At which biaxial strain in the (100) plane does the density of MnFe2Ni9 (Cmmm) reach 8.6 g/cm³, within 0.1 g/cm³? Calculations with PBEsol in VASP answer this. Only -1.5, 0, +1.5 and +3 % are possible as settings for the runs.

The search starts at 0 %. The result is 9.0 g/cm³.

So far the result is too high. It is known that stretching a crystal usually lowers its density. This points to +3 % as the next setting, which gives 8.6 g/cm³.

That meets the target within the tolerance, so the search finishes with two runs.